**Selecting from films that contain tin by surface energy**

One candidate at a time, the surface energy is calculated with PBEsol in SIESTA until one of 12 films that contain tin gives 1.20 J/m² within 0.03 J/m².

Known mean nearest-neighbour distance per candidate, taken from previous calculations:

| candidate | crystal structure | film | mean nearest-neighbour distance (Å) |
|---|---|---|---|
| AuSn4(001) | Ccce | 6.7 Å | 2.7233 |
| CuAuSn2(10-10) | P-3m1 | 14.7 Å | 2.6471 |
| AgAu2Sn(001) | Cmcm | 12.3 Å | 2.9148 |
| AuSn2Pb2(100) | Aea2 | 10.4 Å | 2.8457 |
| PtSn(11-20) | NiAs type | 4.1 Å | 2.7104 |
| SnO2(001) | rutile | 6.4 Å | 2.0175 |
| WSn2(0001) | P6_222 | 7.5 Å | 2.8053 |
| CuAuSn(001) | I4/mmm | 19.4 Å | 2.6965 |
| AuSn(10-10) | NiAs type | 15.0 Å | 2.8040 |
| CoPdSn2(10-10) | P-3m1 | 10.2 Å | 2.5641 |
| Cu2AuSn(001) | Cmcm | 8.8 Å | 2.6947 |
| BaSn(100) | Cmcm | 10.7 Å | 3.2146 |

Guide for the search: in films that contain tin, earlier results pair a larger mean nearest-neighbour distance mostly with a lower surface energy.

The first candidate, AuSn4(001), gives 0.69 J/m². Since the value is below the target, SnO2(001) follows, with its smaller mean nearest-neighbour distance of 2.0175 Å. It gives 1.81 J/m². Since the value is above the target, CoPdSn2(10-10) follows, with its larger mean nearest-neighbour distance of 2.5641 Å. It gives 1.38 J/m². A larger mean nearest-neighbour distance should lower the result. Candidate PtSn(11-20) (2.7104 Å) gives 1.19 J/m². This crystal is the one sought. Search complete.